## Selecting from single layers that contain phosphorus by electron affinity

Aim of this series: pick out, from 9 single layers that contain phosphorus, a crystal with an electron affinity of 4.201 eV within 0.020 eV, calculating one candidate at a time with rev-vdW-DF2 in Quantum ESPRESSO. The table below records the band gap of the candidates, taken from earlier calculations.

| candidate | band gap (eV) |
|---|---|
| CdPSe3 | 1.3 |
| GeP | 1.6 |
| SnPS3 | 1.7 |
| BP | 0.9 |
| CdSnP2S6 | 1.9 |
| CdPTe3 | 0.7 |
| P | 2.0 |
| FePTe3 | 0.0 |
| GeSnPI | 1.1 |

Guide for the choice: in earlier results for single layers that contain phosphorus, those with a larger band gap mostly had a smaller electron affinity. A first calculation on CdSnP2S6 gave an electron affinity of 3.979 eV. To bring the value up toward the target, a smaller band gap was tried: CdPSe3, at 1.3 eV, which gave 4.499 eV. A straight line through the last two results put the target at a band gap of about 1.6 eV. Of those left, GeP came nearest (1.6 eV) and gave 4.196 eV. Its result lay within the tolerance, so this was the crystal looked for. The search ended after three runs.